We're looking through 11 crystals of four elements for an effective hole mass of 0.786 mₑ, with a tolerance of 0.060 mₑ. The effective hole mass of each candidate is calculated with GLLB-SC in GPAW 26.7.0 as we go. Just so it's clear where the structures come from, they had been relaxed with r2SCAN beforehand, not with the method used for these values.

From earlier calculations we already know the band gap of each candidate:

```
candidate   structure  band gap (eV)
ZrHfPb2O6         R3m           5.30
Y2AlBN4            Cm           3.57
NaLiNb2O6          R3           5.72
MgPbTeSe         P3m1           1.80
CaMg2AsP         P3m1           2.78
ZnCdSeS          P3m1           1.79
Zn2Pb2SeS3       P3m1           1.78
Zn4TeSeS2        P3m1           0.84
ZrHfSn2S8        C2/m           1.29
HfTiSi2S8       I-4m2           1.85
Zn2Hg2SeS3       P3m1           0.95
```

Earlier results for crystals of four elements show that those with a larger band gap mostly have a larger effective hole mass, so we use that to choose.

1. The search opens with Zn4TeSeS2, with an effective hole mass of 0.320 mₑ.
2. This undershoots. The search turns to Zn2Pb2SeS3, whose band gap is larger at 1.78 eV. The result is 0.750 mₑ.

Here we have it: this crystal is the one we wanted.